## Finding a crystal with a chosen band gap among crystals of three elements

The task is to pick from 13 crystals of three elements the one whose band gap comes within 0.20 eV of 3.93 eV. Calculations with PBE+D3(BJ) in CP2K 2026.2 are run for one candidate at a time.

Earlier calculations give the formation energy of each candidate, as listed in the table below.

```
candidate         formation energy (eV/atom)
Ga3InS4 (P3m1)                       −0.6691
AgAu2Sb (P-6m2)                       0.1147
AgSe2N (Imm2)                         0.5643
In2AsP (P3m1)                        −0.1965
SiGeO4 (C222_1)                      −2.1034
Al2CuS4 (R3m)                        −0.8720
BaCaH4 (Pmn2_1)                      −0.5742
In5Sb4As (R3m)                       −0.0684
CaMg2Bi2 (P-3m1)                     −0.5603
Na5CuSb2 (R-3m)                      −0.2911
In2AsP (R3m)                         −0.1980
AlGaO3 (R-3)                         −2.4579
BiSbS3 (C2/m)                        −0.3838
```

For crystals of three elements, earlier results indicate that formation energy and band gap mostly run against each other. A higher formation energy tends to mean a smaller value of band gap, and we let this steer the search. The search opens with BiSbS3, whose band gap is 0.36 eV. The value lies below the target, so the next candidate should have a lower formation energy. We take SiGeO4, with −2.1034 eV/atom, and obtain 4.13 eV. This is the crystal we were looking for, and it took two runs to find it.